This search looks for the biaxial strain in the (110) plane at which the volume per atom of NbP (I4_1md) comes to 15.300 Å³, within 0.040 Å³. Each run uses PBEsol in GPAW 26.7.0. Only the values -1.5, -0.75, 0, +0.75 and +1.5 % can be sampled in the calculations.

A first run at 0 % yields 15.545 Å³. The value is too high at this point. We moved to -1.5 %, since stretching a crystal usually gives it more volume. The new value is 15.187 Å³.

A linear estimate from the last two runs puts the target near -1.03 %. The closest setting is -0.75 %. It gives 15.366 Å³. The results for -1.5 % and -0.75 % lie on either side of the target of 15.300 Å³. These settings are neighbours. Neither is within the tolerance, so no setting fits. The nearest result is 15.366 Å³, from -0.75 %. Between the two, a straight line reaches the target at about -1.03 %.

For reference, every run is listed below in the order it was made.

| strain (%) | volume per atom (Å³) |
|---|---|
| 0 | 15.545 |
| -1.5 | 15.187 |
| -0.75 | 15.366 |